This part of the report searches for the pressure that gives NiAg2Sn (Heusler) a Fermi velocity of 7.6 ×10⁵ m/s, within 0.1 ×10⁵ m/s, based on calculations with PBE in Elk. These calculations start from crystal structures which had been relaxed with PBEsol beforehand. Only the settings 0, 3, 6 and 12 GPa were available for the runs.

A first run was made at 0 GPa and gave 6.6 ×10⁵ m/s.
A value below the target was obtained in the first run, which used a setting at one end of the range. The search is therefore continued on the one remaining side, with 3 GPa. The result is 6.9 ×10⁵ m/s.
According to a straight line through the last two points, the target lies at about 10.0 GPa. The nearest setting that can be used is 12 GPa, which gives 7.6 ×10⁵ m/s.
This meets the target of 7.6 ×10⁵ m/s within the tolerance, which brought the search to an end.

All the runs discussed so far are summarised below in the sequence in which they were performed.

```
pressure (GPa),mean Fermi velocity (×10⁵ m/s)
0,6.6
3,6.9
12,7.6
```